# Target band gap for KHF2 (I4/mcm): search over biaxial strain in the (110) plane

This search targets a band gap of 7.579 eV, within 0.020 eV, for KHF2 (I4/mcm), varying the biaxial strain in the (110) plane. All runs use PBE in ABINIT 10.8.3. Prior to these calculations, the structures were relaxed with LDA. Runs can be performed at -2.4, -1.2, 0, +1.2 and +2.4 %, and at no other setting.

Run 1 is made at 0 % and gives 7.677 eV. Being too high, and with the direction not yet known from one run, the result calls for a second run at +1.2 %. This gives 7.568 eV.

The deviation from the target is within the tolerance. The search therefore ends. An interpolation between runs places exactly 7.579 eV at about +1.08 %.